We searched 15 crystals of space group P3m1 for one with a maximum zone-centre phonon frequency without LO shift of 586.4 cm⁻¹, within 20.0 cm⁻¹, calculating the maximum zone-centre phonon frequency without LO shift of each candidate in turn with PBEsol in Quantum ESPRESSO 7.5.

Earlier calculations had given the bulk modulus for every candidate. The values were as follows.

```
candidate,bulk modulus (GPa)
Al3As2P,76.87
AlBAs2,90.67
YAlN2,138.20
AlInAsP,69.43
Al3Sb2As,58.29
Al2SbP,65.68
ScGaInN3,204.28
Zn3CdSeS3,69.03
MgZnHgS3,63.68
TiWN,275.33
CdGeN2,129.32
Ge3C,93.21
SrMg2AsP,53.95
CaGaGeH,56.55
BeHgS2,69.96
```

Previous results for crystals of space group P3m1 pointed to a higher maximum zone-centre phonon frequency without LO shift in those with a higher bulk modulus, and this served as the guide for the search.

We started with AlInAsP, which gave 408.1 cm⁻¹. The result was below the target, and we moved to a higher bulk modulus with CdGeN2 (129.32 GPa), which gave 822.1 cm⁻¹. A linear estimate from the last two results placed the target near a bulk modulus of 95.22 GPa. The closest remaining candidate was Ge3C (93.21 GPa), which gave 603.7 cm⁻¹. This was the crystal we had been looking for, and the search ended there.